Here we look for a biaxial strain in the (001) plane that brings the mean nearest-neighbour distance of NbAlCuRu (Pmmm) to 2.6283 Å. The tolerance is 0.0030 Å. The runs use PBEsol in CP2K 2026.2. Only a fixed set of settings can be run: 0, +0.8, +1.6 and +2.4 %.

The first try is at +0.8 %, and it gives 2.6474 Å. With the value too high, we look to what we know: stretching a crystal usually moves its atoms apart. This points to 0 %, which gives 2.6264 Å.

Good, that is within the tolerance. No more runs are needed. An interpolation between the runs puts exactly 2.6283 Å at roughly +0.072 %.